The task is to find a crystal with a band gap of 1.484 eV, within 0.100 eV, among 10 crystals that contain gallium. Each candidate is calculated separately with optB88-vdW in SIESTA 5.4.2.

The following table gives the mean nearest-neighbour distance of the candidates. The values come from earlier calculations.

```json
[
  {"candidate": "GaCdS2Cl", "structure": "P2/m", "mean nearest-neighbour distance (Å)": 2.52},
  {"candidate": "LiLu4GaS8", "structure": "F-43m", "mean nearest-neighbour distance (Å)": 2.48},
  {"candidate": "Sc2GaInO6", "structure": "R3", "mean nearest-neighbour distance (Å)": 2.04},
  {"candidate": "LuAlGa2Se6", "structure": "R3", "mean nearest-neighbour distance (Å)": 2.57},
  {"candidate": "Sr2NbGaO6", "structure": "Fm-3m", "mean nearest-neighbour distance (Å)": 2.16},
  {"candidate": "ScGaN2", "structure": "R-3m", "mean nearest-neighbour distance (Å)": 2.19},
  {"candidate": "AlGa3In2As6", "structure": "Cm", "mean nearest-neighbour distance (Å)": 2.52},
  {"candidate": "La2GaPt2As", "structure": "Imm2", "mean nearest-neighbour distance (Å)": 2.75},
  {"candidate": "Al2GaInP4", "structure": "Pm", "mean nearest-neighbour distance (Å)": 2.42},
  {"candidate": "Ga2Ge2S5", "structure": "P-3m1", "mean nearest-neighbour distance (Å)": 2.56}
]
```

Among crystals that contain gallium, a larger mean nearest-neighbour distance has in earlier results mostly gone together with a smaller band gap. The search draws on this tendency. For La2GaPt2As, the first candidate, the calculation yields 0.000 eV. The value lies below the target. A smaller mean nearest-neighbour distance is called for, and GaCdS2Cl, at 2.52 Å, gives 0.618 eV. By a linear estimate from the last two results, the target corresponds to a mean nearest-neighbour distance near 2.20 Å. The closest remaining candidate is ScGaN2 (2.19 Å), which yields 1.539 eV. The result falls within the tolerance around the target. This crystal is therefore the one looked for, found after three runs.